## Locating the biaxial strain in the (001) plane at which BaTaO3 (cubic perovskite) attains a given volume per atom

At which biaxial strain in the (001) plane does the volume per atom of BaTaO3 (cubic perovskite) come to 13.238 Å³, within 0.030 Å³? This was determined from PBEsol calculations performed in CP2K. Runs are available at -3, -2, -1 and 0 % and at no other settings.

The first run was performed at 0 % and gave 13.438 Å³.

The current result was too high, and given that stretching a crystal usually gives it more volume, the appropriate next setting was -2 %. This run returned 13.058 Å³.

A straight line through the last two points reaches the target at about -1.1 %. The nearest available setting is -1 %, which gave 13.247 Å³.

The result is within the tolerance, and no further runs were needed. In total the search took three runs.